Si2Ge3Sn (I-4m2): strain along [001] under uniaxial stress needed for a given volume per atom

Target: a volume per atom of 24.46 Å³ (within 0.01 Å³) for Si2Ge3Sn (I-4m2). The strain along [001] under uniaxial stress is varied and each setting is calculated with PET-OMat-S in UPET 0.3.1. The entries for this crystal cover -1, -0.5, 0, +0.5 and +1 % and no other settings.

At -1 %, the starting point, the result is 24.27 Å³.
So far the value is too low. It is known that stretching a crystal usually gives it more volume. Accordingly 0 % is tried next and yields 24.38 Å³.
A straight line through the last two runs reaches the target at about +0.73 %. The nearest available setting, +0.5 %, gives 24.41 Å³.
A linear estimate through the last two points gives about +1.33 %, so the next run is at +1 %. It yields 24.46 Å³.
The result meets the target of 24.46 Å³ within the tolerance. The search is complete.